Looking for the biaxial strain in the (10-10) plane that gives SnPbSe2 (R-3m) the wanted volume per atom

Task: tune the biaxial strain in the (10-10) plane until SnPbSe2 (R-3m) has a volume per atom of 28.589 Å³, within 0.050 Å³. All runs are PET-MAD-S 1.6 in UPET 0.3.1. The available settings are limited to -3.6, -2.4, -1.2 and 0 %, and the answer must be sought among these.

Starting point -1.2 %, result 28.234 Å³.

The value so far is too low. Since stretching a crystal usually gives it more volume, the next run uses 0 %, which gives 28.554 Å³. This falls within the tolerance of the target, and the search ends after two runs.